How we set the strain normal to the plane of CdS (P3m1) by changing the biaxial strain in the (0001) plane

The question was at which biaxial strain in the (0001) plane the strain normal to the plane of CdS (P3m1) would reach -1.5 %, within 0.3 %, and we answered it with r2SCAN calculations in VASP. Only the settings -3, -1.5, +1.5 and +3 % are admissible for the calculations.

We started at -3 % and got 2.8 %.

Since a crystal that is stretched in a plane usually gets thinner across it, and our value was too high, we went to -1.5 % next. It came out at 1.4 %.

From the last two runs, a linear estimate gave about +1.6 %. We could not run exactly there, so we took +1.5 % and got -1.4 %.

This was close enough to -1.5 %, so no further runs were needed.